Search over biaxial strain in the (0001) plane for a specified in-plane stress of Si5GeSnC5 (P3m1)

At what biaxial strain in the (0001) plane does Si5GeSnC5 (P3m1) have an in-plane stress of 6.8 GPa, within 0.9 GPa? This is determined by calculation, using rev-vdW-DF2 in VASP. Only the settings -2.4, -1.2, +1.2 and +2.4 % are available for calculation.

At +2.4 % the result is 9.6 GPa. With the current result too high, the search moves to −1.2 %, because more stretching needs more tensile stress. The new value is −5.6 GPa.

A straight line through the last two runs reaches the target at about +1.7 %. The nearest available setting is +1.2 %, which gives 5.1 GPa. The bracketing settings +1.2 % and +2.4 % are neighbours, and neither brings the result within tolerance of the target, which is 6.8 GPa. Of the two, +1.2 % is closer, at 5.1 GPa. A linear fit between them meets the target at approximately +1.7 %.